# Targeting a specified volume per atom in ZnTe (wurtzite) through control of pressure

Calculations with PBEsol, performed in Quantum ESPRESSO, are used to determine the pressure at which the volume per atom of ZnTe (wurtzite) equals 25.438 Å³ to within 0.100 Å³. Within this study, a crystal can be evaluated at 0, 2, 4 and 6 GPa only.

At 0 GPa, the initial calculation yields 27.915 Å³.
So far the value is too high. It is known that pressure lowers the volume per atom. The search therefore moves to 2 GPa, and the result is 26.941 Å³.
The last two results, joined by a straight line, point to about 5.1 GPa. Calculation at the nearest available setting, 6 GPa, returns 25.414 Å³.
The result lies within the tolerance, so the search is concluded.